Among 11 crystals that contain rubidium, the task is to identify a crystal whose elastic constant C13 equals 8 GPa within 2 GPa. Each candidate in turn is calculated with MACE-MPA-0 in MACE 0.3.16. For each candidate, the formation energy is already known from earlier calculations. These values are listed below.

```
candidate,structure,formation energy (eV/atom)
RbKCu2O3,R-3m,-0.90
Rb3I2Br,P-3m1,-1.72
RbMnCuN2,P-4m2,0.02
RbLi6BiO6,R-3m,-1.79
RbLaSn2O6,P4/mmm,-2.25
Rb3K3Bi2,P-6m2,-0.34
RbHf2GaO6,P4/mmm,-2.81
RbGaSiO4,P6_3,-2.50
Rb4ZnAsP,R3m,-0.39
RbScHf2O6,P4/mmm,-3.17
RbAg3O2,P-3m1,-0.46
```

Earlier results suggest a useful rule for crystals that contain rubidium: where the formation energy is higher, the elastic constant C13 is mostly lower. The search followed this rule in choosing candidates.

The search begins with RbHf2GaO6, for which the calculation gives 52 GPa. With the result too high, RbKCu2O3 is chosen next for its higher formation energy of -0.90 eV/atom. It gives -12 GPa. A linear estimate from the two most recent results places the target near a formation energy of -1.50 eV/atom. Among the crystals left, Rb3I2Br, with -1.72 eV/atom, is closest and yields 8 GPa. This crystal is therefore the one that was sought, found after three runs.